Controlling the band gap of AlGa4As5 (I-4) through the thickness of a film with (100) faces

We searched for the thickness of a film with (100) faces that brought the band gap of AlGa4As5 (I-4) to 0.84 eV, within 0.01 eV, using PBE+D4 calculations performed with CP2K. All crystal structures had been relaxed with PBEsol before these calculations. The grid of settings comprised 4.5, 9, 13.5 and 18 Å only.

A first calculation was made at 9 Å and gave 0.82 eV. A second run was needed to determine the direction, because the value was too low. At 18 Å it gave 0.95 eV. The target was bracketed by 9 Å and 18 Å, and a run at 13.5 Å in between gave 0.84 eV. The result met the target of 0.84 eV within the tolerance, so no further runs were made.